**Reaching a chosen density in Nb3W2 (Fmmm) by adjusting biaxial strain in the (001) plane**

The question here concerns Nb3W2 (Fmmm): what biaxial strain in the (001) plane brings its density to 12.781 g/cm³, give or take 0.020 g/cm³? Calculations with PBEsol, carried out in VASP 6.6.1, provide the answer. A run is possible at each of -1, 0, +1 and +2 %, and these are the only settings we can use.

The search opens with a run at -1 %, and the result is 13.003 g/cm³. The result up to this point is too high. It is known that stretching a crystal usually lowers its density, so the setting has to be shifted accordingly, and with +1 % the calculation gives 12.786 g/cm³. With this result inside the tolerance, the search stops, having taken two runs in total.